Which of 12 films that contain magnesium has a band gap of 1.29 eV, within 0.10 eV? To answer this, candidates are calculated one after another using PBEsol in VASP.

The candidates and their mean nearest-neighbour distance, as obtained in earlier calculations, are tabulated below.

```
candidate,crystal structure,film,mean nearest-neighbour distance (Å)
MgAu(110),CsCl type,6.9 Å,2.7784
MgF2(110),rutile,6.5 Å,1.9296
Li2Mg(0001),–,"15 Å, Mg at the surface",3.0574
MgZnCd3Te5(11-20),R3m,9.0 Å,2.7136
BaMgSi(100),P4/nmm,6.9 Å,2.9061
MgTi2O5(001),Cmcm,15.0 Å,1.8571
MgMnGe(001),–,"13 Å, Mg at the surface",2.5563
Mg5SeS4(11-20),R3m,8.1 Å,2.4005
MgCdTeS(11-20),–,"8 Å, Te at the surface",2.5044
MgZnO2(010),–,"11 Å, Mg at the surface",1.9315
Mg3ZnO4(110),P4/mmm,10.6 Å,2.0976
LiMgN(101),P4_2/mmc,11.5 Å,2.0879
```

In earlier work on films that contain magnesium, those with a larger mean nearest-neighbour distance were mostly found to have a smaller band gap. Candidates are picked with this in mind. MgF2(110) is taken first, and its band gap is 6.02 eV. The result lies above the target. The next choice, Li2Mg(0001), has a larger mean nearest-neighbour distance of 3.0574 Å and gives 0.00 eV. Linear estimate from the last two results: mean nearest-neighbour distance about 2.8157 Å. Closest remaining candidate: MgAu(110), at 2.7784 Å. Result: 0.00 eV. This is too low, so a crystal with a smaller mean nearest-neighbour distance comes next: MgCdTeS(11-20), whose mean nearest-neighbour distance is 2.5044 Å. It gives 1.34 eV. This meets the target of 1.29 eV to within tolerance, and the search among the crystals ends.